### Tuning the lattice parameter c of ZnSnO2 (P4mm) by pressure

The aim was to find the pressure at which the lattice parameter c of ZnSnO2 (P4mm) reached 4.2295 Å, within 0.0100 Å. This was done with PBE+D3(BJ) calculations in GPAW 26.7.0. Runs were possible at 0, 0.5, 1, 1.5 and 2 GPa and at no intermediate or further settings.

A first run was made at 0 GPa and gave 4.4521 Å.

The result up to this point had been too high. As pressure usually shortens the lattice parameters, 0.5 GPa lay on the side that should correct this, and it gave 4.3663 Å.

Drawing a straight line through the last two results placed the target near 1.30 GPa. The closest setting available was 1.5 GPa, and it gave 4.2363 Å.

This met the target within the tolerance, which concluded the search.